Which of the crystals that contain cadmium has the wanted band gap

Among 12 crystals that contain cadmium, we look for one whose band gap is 1.882 eV, to within 0.100 eV. Each candidate is calculated separately with HSE06@PBE, using GPAW. All structures had first been relaxed with PBE, and the calculations were then done on those structures.

Below, the candidates are listed with their mean atomic mass, which we know beforehand.

| candidate | structure | mean atomic mass (u) |
|---|---|---|
| Tl2CdSnTe4 | I-42m | 143.8 |
| CdHgC2S6 | R-3 | 52.9 |
| Cd3HgS4 | P3m1 | 83.3 |
| ZnCd4HgS6 | Cm | 75.7 |
| Zn4CdO5 | Cm | 45.4 |
| ZnCd3Te2S2 | Pm | 90.2 |
| CdPbSe2 | P3m1 | 119.4 |
| ZnCdSn2PbSe5 | Cm | 101.7 |
| MgCdSe2 | R3m | 73.7 |
| AlGaCdS4 | P2 | 48.2 |
| CsCdF3 | cubic perovskite | 60.5 |
| Zn4CdTe4S | Imm2 | 91.6 |

Among crystals that contain cadmium, a higher mean atomic mass has mostly gone together with a smaller band gap in earlier results. This helps us decide which candidate to try next.

The calculation for CdHgC2S6 comes first and gives 0.972 eV.

The result is below the target. We therefore choose a candidate with a lower mean atomic mass, namely Zn4CdO5 at 45.4 u, and obtain 1.917 eV.

Since this falls within the tolerance, this crystal is the answer, found after two runs.